# Finding the pressure that gives PtBi (NiAs type) the wanted density

The task is to find out at which pressure the density of PtBi (NiAs type) equals 14.520 g/cm³, within 0.030 g/cm³, using calculations with rev-vdW-DF2 in CP2K. Only the settings 0, 1.5, 3 and 4.5 GPa can be used for the runs, so we have to pick from this list.

We start at 0 GPa and get 13.968 g/cm³. So far the value is too low. Here some physics helps: pressure raises the density. Following that, we try 1.5 GPa and get 14.158 g/cm³. A linear estimate based on the last two runs points to about 4.4 GPa. At 4.5 GPa, the nearest available setting, the result is 14.512 g/cm³. This falls within the tolerance, so the search is finished.